## Searching crystals with the cubic perovskite structure for a chosen transverse speed of sound

The question: which of 13 crystals with the cubic perovskite structure has a transverse speed of sound of 3.47 km/s, within 0.10 km/s? The transverse speed of sound is calculated with PET-MAD-S 1.6 in UPET 0.3.1, for one candidate at a time.

The mean atomic mass is already known for every candidate. It is listed below.

\begin{tabular}{lr}
\hline
candidate & mean atomic mass (u) \\
\hline
BaNaF3 & 43.46 \\
KTaO3 & 53.61 \\
KMgF3 & 24.08 \\
MgAgF3 & 37.83 \\
SrHfO3 & 62.82 \\
CsZnF3 & 51.06 \\
CsCdF3 & 60.46 \\
CsPbI3 & 144.16 \\
SrTiO3 & 36.70 \\
CsMgF3 & 42.84 \\
CsHgF3 & 78.10 \\
CaMoO3 & 36.80 \\
CsHgCl3 & 87.97 \\
\hline
\end{tabular}

We use a rule from earlier results for crystals with the cubic perovskite structure. A higher mean atomic mass usually comes with a lower transverse speed of sound. This guides the choice.

The first candidate is MgAgF3. Its transverse speed of sound comes out at 2.87 km/s. This is below the target. Next comes SrTiO3, whose mean atomic mass is lower: 36.70 u. It gives 4.74 km/s. This is above the target. Next comes CaMoO3, whose mean atomic mass is higher: 36.80 u. It gives 3.45 km/s. The search ends here. This crystal is the one.